Share of Co replaced by Ni required for a target formation energy in GdCo5 (P6/mmm)

For GdCo5 (P6/mmm), the share of Co replaced by Ni giving a formation energy of -0.32 eV/atom, within 0.01 eV/atom, was sought. The runs used PBEsol in VASP 6.6.1. Runs were available for 0, 40, 60, 80 and 100 %, and only for these.

A first run was made at 40 %. It gave -0.15 eV/atom. A second run was made at 60 %, because the value was too high and one run did not show the direction. This run gave -0.21 eV/atom. A straight line through the last two runs reached the target at about 97 %. The nearest available setting was 100 %, which gave -0.31 eV/atom. This was within the tolerance, and the search ended after three runs.